**Dependence of the volume per atom of NaMg4Sc (F-43m) on the strain along [111] under uniaxial stress**

This section determines the strain along [111] under uniaxial stress that brings the volume per atom of NaMg4Sc (F-43m) to 25.2 Å³, to within 0.1 Å³, using PBEsol as implemented in VASP. Calculations are available only at the settings -2.4, -1.2, 0, +1.2 and +2.4 %.

The search begins at 0 %, where the result is 24.7 Å³.

The value so far is too low. Since stretching a crystal usually gives it more volume, the next run used +2.4 %, which gave 25.1 Å³. Since this value is within the tolerance of the target value, no further runs are needed.